The task was to determine at which biaxial strain in the (110) plane Cu2O (Pn-3m) has a volume per atom of 12.98 Å³ to within 0.01 Å³. I answered it with rigid-ion Morse runs in LAMMPS. Calculations can be carried out at -1.2, 0, +1.2 and +2.4 % and at no other setting.

At −1.2 %, the first result was 12.91 Å³. At this point the result is too low. I know that stretching a crystal usually gives it more volume, so the next setting to try is 0 %. It gave 12.98 Å³. The result lies within the tolerance of the target, so no further runs are needed.